# Searching among crystals of space group R3m for a wanted volume per atom

The task is to find, among 10 crystals of space group R3m, a crystal with a volume per atom of 14.7 Å³, give or take 0.6 Å³. Calculations with SevenNet-0, carried out in SevenNet 0.13.0, are made for one candidate after another. The following table gives the known mean atomic mass of each candidate.

| candidate | mean atomic mass (u) |
|---|---|
| In5As2P3 | 81.69 |
| Hf3N2 | 112.70 |
| MgZn3S4 | 43.59 |
| Zn3Cu2O5 | 40.32 |
| HgPb3Te4 | 166.57 |
| AlBiO3 | 56.79 |
| HfTaVC2 | 86.88 |
| LaScSb2O6 | 52.34 |
| MgRuBiP | 91.33 |
| ZrVCN | 42.05 |

Earlier results for crystals of space group R3m show that those with a higher mean atomic mass mostly have a larger volume per atom as well. This trend guides the choice of which candidate to try next.

We start with ZrVCN, for which the calculation gives 10.8 Å³. That result is too low, so a crystal with a higher mean atomic mass comes next: AlBiO3, whose mean atomic mass is 56.79 u. It gives 11.5 Å³. From the last two points, a straight line reaches the target at a mean atomic mass of about 124.17 u. We therefore calculate Hf3N2, whose mean atomic mass of 112.70 u is closest, and obtain 14.4 Å³. This crystal is therefore the one the search was looking for.